Among 11 crystals of two elements, we look for one with a band gap of 3.25 eV, within 0.20 eV, calculating each candidate separately with LDA in ABINIT. These calculations start from structures that had already been relaxed with r2SCAN.

Already available for all candidates is the mean atomic mass, shown in the table.

| candidate | mean atomic mass (u) |
|---|---|
| SiO2 (P3_221) | 20.0 |
| HfH2 (I4/mmm) | 60.2 |
| Si7Sn (P3m1) | 39.4 |
| SiO2 (P6_222) | 20.0 |
| NbSi2 (P6_422) | 49.7 |
| YSb (NiAs type) | 105.3 |
| GeTe (R3m) | 100.1 |
| GeO2 (P6_222) | 34.9 |
| AlNi (CsCl type) | 42.8 |
| SnO2 (P6_222) | 50.2 |
| SiSn (zinc blende) | 73.4 |

Within crystals of two elements, those with a higher mean atomic mass have mostly shown a smaller band gap in earlier results, and this guides the search.

1. First in line is SiO2 (P6_222), with a calculated value of 5.48 eV.
2. This is too high, so a crystal with a higher mean atomic mass is tried next: SnO2, whose mean atomic mass is 50.2 u. It gives 1.88 eV.
3. A linear estimate from the last two results places the target near a mean atomic mass of 38.7 u. The closest remaining candidate is Si7Sn (39.4 u), which yields 0.00 eV.
4. Against expectation, Si7Sn gives a value further from the target, so the mean atomic mass is only part of the picture. The search continues. To bring the value up, the search moves to a lower mean atomic mass. With 34.9 u, GeO2 is chosen, and it gives 3.17 eV.

This crystal meets the target within the tolerance, which ends the search after four runs.